## Mean nearest-neighbour distance of In2Au (antifluorite) as a function of thickness of a film with (111) faces

Task: find the thickness of a film with (111) faces that brings the mean nearest-neighbour distance of In2Au (antifluorite) to 2.8334 Å (tolerance 0.0006 Å). Method: PET-MAD-S 1.6, program: UPET. Admissible settings: 3.9, 7.7, 11.6 and 15.5 Å. No intermediate values can be computed.

The first run, at 11.6 Å, gives 2.8321 Å.

The value lies below the target. With only one run, the direction is unknown, so 15.5 Å is tried next. It yields 2.8336 Å.

The tolerance is met, so no further run is needed.